### Which of the crystals that contain molybdenum has the wanted minimum direct gap

The goal is to find, among 9 crystals that contain molybdenum, a crystal whose minimum direct gap is 0.417 eV to within 0.090 eV. The minimum direct gap was computed with PBEsol in SIESTA, candidate by candidate.

Here are the candidates with their known mean atomic mass:

```
candidate   structure  mean atomic mass (u)
W2MoO9          P-3m1                 50.64
W3MoO12          Amm2                 52.47
MoSnPbO6         P312                 57.54
W3MoS12            P4                 64.51
TaVMoO8            Cm                 41.44
Li12CrMoN8      P-4m2                 15.60
Li12MoTeN8      P-4m2                 19.04
CaMoO4         I4_1/a                 33.34
Li2MoSnO6          R3                 32.45
```

What helps here is that, in earlier results for crystals that contain molybdenum, a higher mean atomic mass has mostly come with a smaller minimum direct gap. So the mean atomic mass can guide which one to check. Li12CrMoN8 comes first, at 1.934 eV. That's too high, so next is a crystal with a higher mean atomic mass: TaVMoO8, at 41.44 u. It gives 1.449 eV. That's above the target. Next is W3MoO12, whose mean atomic mass is higher at 52.47 u, and it gives 0.202 eV. The linear estimate from the last two results is a mean atomic mass of about 50.57 u. W2MoO9 comes closest among those left, with 50.64 u, and gives 0.392 eV. This crystal fits 0.417 eV, which means the search is over after four runs.